# Picking one of the crystals that contain hydrogen by its density

The question here is which of 14 crystals that contain hydrogen has a density of 1.1 g/cm³, within 0.1 g/cm³, where the density is calculated with PET-MAD-S 1.6+D3(BJ) in UPET 0.3.1 one candidate at a time. The following table lists the mean atomic mass of all candidates, which is already available.

| candidate | structure | mean atomic mass (u) |
|---|---|---|
| KHF2 | I4/mcm | 20 |
| H6C13S4 | P-1 | 13 |
| GaAgH4O4 | P2/m | 25 |
| Ba3SrH6Se12N2 | P-6 | 62 |
| CuH4C5SN3 | P2_1 | 14 |
| SrGaSiH | P3m1 | 47 |
| H4SeCN2 | Pmc2_1 | 15 |
| TeH3CCl3 | P2_1/c | 31 |
| RbHO | P2_1/m | 34 |
| Ba3CaH8 | Pm-3m | 38 |
| CsKH2F4 | I422 | 31 |
| BaSrHN | Cm | 60 |
| ZnCdH2F2 | Cmmm | 36 |
| MgAl2H8 | P-3m1 | 8 |

Among crystals that contain hydrogen, a higher mean atomic mass has mostly gone together with a higher density in earlier results. We use this to choose the next candidate. The search begins with KHF2, at 2.5 g/cm³. The target lies below this value. The next crystal should have a lower mean atomic mass, and MgAl2H8, at 8 u, is chosen. Its result is 1.1 g/cm³. This crystal therefore fulfils the search, which ends after two runs.